The aim is to find, among 9 tin-doped crystals, one with a substitution energy of 2.36 eV, within a tolerance of 0.20 eV. The calculations use PBEsol in VASP and are done one candidate at a time. Earlier calculations provide the distance to the site's neighbours for all candidates. They are collected here.

```
candidate  crystal structure                                                                defect  mean distance to neighbours (Å)
In2Ge2O7               Fd-3m                                            Sn-doped, cell of 44 atoms                            2.132
Sb                      R-3m                                            Sn-doped, cell of 32 atoms                            3.087
AlGa2N3                I-4m2                                            Sn-doped, cell of 30 atoms                            2.097
AlFe3                  Fm-3m                                            Sn-doped, cell of 32 atoms                            2.534
TlNi2S2               I4/mmm                                            Sn-doped, cell of 25 atoms                            2.600
Ga2O3                   R-3c                                            Sn-doped, cell of 40 atoms                            2.098
Sc6FeSb2               P-62m                                            Sn-doped, cell of 27 atoms                            3.006
ZnSiBiAs                 R3m                                            Sn-doped, cell of 28 atoms                            2.567
AlGaCu2O4              P-3m1  Sn-doped, −1.2% biaxial strain in the (0001) plane, cell of 32 atoms                            2.059
```

We rely on a trend seen in earlier results for tin-doped crystals. Those with a larger distance to the site's neighbours mostly have a lower substitution energy. For the first candidate, Sn-doped AlFe3, the substitution energy comes out as 1.02 eV. Too low. Moving to a smaller distance to the site's neighbours, the search takes Sn-doped In2Ge2O7, at 2.132 Å, which returns 1.07 eV. The value lies below the target. The next candidate, Sn-doped AlGaCu2O4, has a smaller distance to the site's neighbours of 2.059 Å and yields 6.54 eV. Drawing a straight line through the last two results, we expect the target near a distance to the site's neighbours of 2.115 Å. Sn-doped Ga2O3, with 2.098 Å, is the nearest remaining candidate and gives 2.43 eV. So this is the crystal that was looked for, and no further candidates need to be checked.